**Biaxial strain in its plane as a control on the electron affinity of SnS2 (single layer)**

Our target is an electron affinity of 5.402 eV for SnS2 (single layer), within 0.010 eV. We vary the biaxial strain in its plane and calculate each setting with PBEsol+D3(BJ) in SIESTA 5.4.2. We treat the settings as a discrete list: 0, +1.5, +3 and +4.5 %. A run at any value outside this list is not possible.

We begin at 0 %, which gives 5.203 eV. Our first choice is the setting at one end of the range, and the result is too low. Only one side is left to search. We continue with +3 %, which gives 5.348 eV.

We fit a straight line to the last two runs and read off about +4.1 %. The run at +4.5 %, nearest to that, gives 5.408 eV. The result matches 5.402 eV within the tolerance, which ends the search.